The target is an ionisation energy of 7.206 eV ± 0.100 eV. Among 12 films that contain lanthanum, candidates are calculated one by one using r2SCAN (VASP).

For each candidate, the band gap is available from earlier calculations and is given in the table below.

```
candidate       crystal structure   film  band gap (eV)
LaCuO2(11-20)                R-3m  9.6 Å           2.14
LaSO(110)                    Cmce  5.4 Å           2.52
La2SbTe3(100)              P4/nmm  8.8 Å           0.37
KLaTiO4(100)               P4/nmm  7.6 Å           3.41
La2O3(10-11)                P-3m1  8.9 Å           1.64
LaCl3(0001)                P6_3/m  6.6 Å           4.04
LaBC(100)                    I4mm  8.0 Å           0.56
La3LuO6(010)                   Cm  7.7 Å           3.24
NaLaTe2(10-10)               R-3m  6.6 Å           1.61
La2BiN(100)                P4/nmm  9.5 Å           0.74
LaCO(010)                    C2/m  7.9 Å           3.24
LaY3O6(11-20)                P3m1  3.7 Å           3.33
```

Candidates are ordered using a trend found earlier for films that contain lanthanum, in which a larger band gap mostly goes with a higher ionisation energy.

The search starts with La2BiN(100): 3.045 eV.

The result is too low. Next is a crystal with a larger band gap: LaCl3(0001), with 4.04 eV. It gives 7.175 eV.

This crystal is therefore identified as the one sought, and no further candidates are examined.